**Using biaxial strain in the (100) plane to adjust the density of In3Sb2As (I-4m2)**

For In3Sb2As (I-4m2), the density depends on the biaxial strain in the (100) plane. We look for the setting that gives 5.652 g/cm³, within 0.008 g/cm³, using PBEsol in VASP 6.6.1. Not every setting can be computed. The runs are limited to -0.75, 0, +0.75 and +1.5 %.

At +1.5 %, the starting point, the value comes out as 5.544 g/cm³. Here the result is too low. Since stretching a crystal usually lowers its density, we can tell where to look rather than guess. The next run uses 0 %, and it yields 5.652 g/cm³. That is close enough to 5.652 g/cm³, and we can stop here.